### Determination of the biaxial strain in the (001) plane at which ZrTiZn2O6 (C2/m) attains a prescribed volume per atom

The task is to find the biaxial strain in the (001) plane at which the volume per atom of ZrTiZn2O6 (C2/m) reaches 12.13 Å³, within 0.03 Å³. This is answered by calculations with rigid-ion Morse in LAMMPS 22 Jul 2025. Runs are possible at -2, -1, 0, +1 and +2 %, and at no intermediate or other setting.

The search begins at 0 %, where the result is 12.44 Å³. With the value too high, the choice of the next setting follows from physics: stretching a crystal usually gives it more volume. The run at -1 % gives 12.30 Å³. A linear estimate from the last two results places the target at about -2.2 %. The closest setting available, -2 %, gives 12.15 Å³. The target is thus met within the tolerance, and the search concludes after three runs.